# Determination of the strain along [001] under uniaxial stress at which CuPt3 (Pmmm) attains a target density

The question addressed was at which strain along [001] under uniaxial stress the density of CuPt3 (Pmmm) attains 17.976 g/cm³, within 0.007 g/cm³. It was answered by PBE calculations performed with CP2K. Runs are available at -2.4, -1.2, 0, +1.2 and +2.4 % only.

The starting point was 0 %, for which 18.046 g/cm³ was found. A value that is too high has been obtained up to this point. Since stretching a crystal usually lowers its density, the setting +2.4 % is selected next, and the result is 17.960 g/cm³.

The runs at 0 % and +2.4 % lie on either side of the target. Accordingly, +1.2 % was tried next, yielding 17.997 g/cm³. The search is ended without a suitable setting. For the neighbouring settings +1.2 % and +2.4 %, results on either side of 17.976 g/cm³ were obtained, and neither lies within the tolerance. The nearest result, 17.960 g/cm³, was given by +2.4 %. Linear interpolation between the two places the target at about +1.9 %.